The biaxial strain in the (001) plane is sought at which RhBi2 (P2_1/c) has a density of 12.3 g/cm³, with a tolerance of 0.1 g/cm³. Calculations with PBEsol in VASP decide the question. Only the settings -3, -1.5, 0, +1.5 and +3 % can be computed.

At -1.5 % the calculation yields 12.1 g/cm³.

It is known that stretching a crystal usually lowers its density. With the present value too low, the next run uses -3 % and gives 12.3 g/cm³.

With this result the target of 12.3 g/cm³ is reached within the tolerance, and the search stops.